**Screening crystals of space group R3m that contain sulfur for a wanted maximum zone-centre phonon frequency without LO shift**

The aim is to find which of 16 crystals of space group R3m that contain sulfur has a maximum zone-centre phonon frequency without LO shift of 326 cm⁻¹, within 7 cm⁻¹. The maximum zone-centre phonon frequency without LO shift is calculated for one candidate at a time with PET-OMat-S in UPET.

Values of bulk modulus from earlier calculations are collected for all candidates in the following table.

```
candidate,bulk modulus (GPa)
Hg5TeSe2S2,40.9
MnAlSbS,47.9
AlHgSbS,43.3
CdNiS2,65.6
Zn3Cd2TeS4,53.5
Mg5TeSe2S2,44.4
Zn2SeS,61.4
Zn5Te4S,44.6
Zn3Hg2Se3S2,52.5
Zn2Hg6Te6SeS,37.2
Be3CdSeS3,70.5
NaZrS2,58.1
Cd4HgSe4S,45.1
GeSnTeS,30.1
Cd5Hg2S7,52.2
Mg2Zn3SeS4,58.9
```

Earlier results for crystals of space group R3m that contain sulfur show that those with a higher bulk modulus mostly have a higher maximum zone-centre phonon frequency without LO shift. This was used to guide the choice of the next candidate.

We start with Zn3Hg2Se3S2, which gives a maximum zone-centre phonon frequency without LO shift of 295 cm⁻¹. The result is below the target, so we choose a crystal with a higher bulk modulus, namely NaZrS2 (58.1 GPa). It gives 328 cm⁻¹. This is within the tolerance, and the search ended after two runs with this crystal.